Minimum direct gap of Ga3In2As3P2 (Imm2) as a function of strain along [001] under uniaxial stress

This section searches for the strain along [001] under uniaxial stress that gives Ga3In2As3P2 (Imm2) a minimum direct gap of 0.36 eV, with a tolerance of 0.01 eV. All runs use PBEsol, as implemented in Quantum ESPRESSO. The available settings are limited to -4.5, -3, -1.5 and 0 %.

A first calculation at 0 % gives 0.26 eV. The first run sat at the limit of the available settings and fell short of the target. The next run, with -3 %, gives 0.36 eV. With this result inside the tolerance, the search is complete after two runs.